### Ga8As7P (Cm): steering its density with the share of Ga replaced by Al

We look for the share of Ga replaced by Al that gives Ga8As7P (Cm) a density of 4.053 g/cm³, within 0.070 g/cm³, using MACE-MPA-0 calculations in MACE. The available runs cover 0, 25, 62.5, 75 and 100 % and nothing in between.

The first run, at 75 %, gives 3.848 g/cm³. The value is below the target. One point gives no direction, so we try 62.5 % next and get 4.036 g/cm³. With the target reached within the tolerance, no further runs are needed. In total the search took two runs.